## Progress on matching a set transverse speed of sound among crystals of three elements

Which of 12 crystals of three elements has a transverse speed of sound of 2.692 km/s, within 0.090 km/s? To answer this, we calculated the transverse speed of sound of the candidates one at a time, with SevenNet-0 in SevenNet.

The mean atomic mass of every candidate is already known and is listed in the table below.

```
candidate  structure  mean atomic mass (u)
ScTaCo2       P4/mmm                 85.94
CoNi3Si2      Pmc2_1                 48.53
MgGeAs2        I-42d                 61.69
Al2TeS2       I4_1md                 49.14
Ca3ZnS4        Pm-3m                 39.23
Mg6ZnS7         R-3m                 31.12
Cr3GaN         Pm-3m                 47.94
Mg3SO2         P-3m1                 22.83
NbAl4C4        P-3m1                 27.65
MnFe4W        P6_3mc                 77.03
Hf4WC5          R-3m                 95.79
GaWS4           C2/m                 63.63
```

Among crystals of three elements, a higher mean atomic mass has generally gone together with a lower transverse speed of sound in earlier results, so the search was steered accordingly.

The search opened with MnFe4W, which gave 2.589 km/s.

This is too low, so we turned next to a crystal with a lower mean atomic mass, namely GaWS4, whose mean atomic mass is 63.63 u. It gave 2.314 km/s.

Against our expectation, GaWS4 took us further from the target, which shows that the mean atomic mass is not the only factor involved. The search went on nonetheless. With the value below the target, we moved to Al2TeS2, whose mean atomic mass of 49.14 u is lower, and found 2.191 km/s.

The calculation for Al2TeS2 did not follow the rule of thumb and led away from the target, so the mean atomic mass cannot be the whole story. We pressed on with the remaining candidates. Since the value lay below the target, the next candidate was Ca3ZnS4, which has a lower mean atomic mass of 39.23 u, and its calculation returned 3.274 km/s.

A linear estimate from the latest two points places the target at a mean atomic mass of about 44.56 u, and Cr3GaN, whose mean atomic mass of 47.94 u is closest among those left, gave 2.700 km/s.

That matches the target of 2.692 km/s, and the search was complete.